This search runs through 10 crystals of space group Cmm2, one r2SCAN+rVV10 calculation in the unnamed plane-wave code at a time, until a formation energy of −2.901 eV/atom, within 0.100 eV/atom, turns up.

For each candidate, the table lists the mean atomic mass, which is known beforehand.

| candidate | mean atomic mass (u) |
|---|---|
| Hf2SiSnO8 | 53 |
| SiGe2SnO8 | 35 |
| Mo2S3O3 | 42 |
| AlGa3Bi2As2 | 100 |
| Zr2SiSnO8 | 38 |
| Ti2SiSnO8 | 31 |
| W2S3O3 | 64 |
| WMoTe4 | 132 |
| SiSnPb2O8 | 57 |
| NbWMo2 | 117 |

Earlier data on crystals of space group Cmm2 suggest that the mean atomic mass and the formation energy rise together: a higher mean atomic mass mostly comes with a higher formation energy. The choice of candidates follows this.

First up is W2S3O3, yielding −1.169 eV/atom.

Since the value lies above the target, we choose Ti2SiSnO8 for its lower mean atomic mass, 31 u. Its result is −2.839 eV/atom.

This is the crystal the search is after, found after two runs.